## Finding the pressure at which Zn3CdTe2Se2 (Pm) reaches a target lattice parameter a

We now ask at which pressure the lattice parameter a of Zn3CdTe2Se2 (Pm) reaches 5.870 Å, to within 0.003 Å, and we answer this with calculations using PBEsol in ABINIT. Here the choice is limited: a run can be performed at 0, 0.5, 1 and 1.5 GPa, and at no other setting.

The search opens with a run at 0 GPa, which gives 5.925 Å. We know that pressure usually shortens the lattice parameters. With the current value too high, this points us toward 0.5 GPa, and the run there gives 5.906 Å. A straight line through the last two runs reaches the target at about 1.45 GPa. The nearest available setting is 1.5 GPa, which gives 5.870 Å. That falls within the tolerance, so no further runs are needed, and the search is complete after three runs.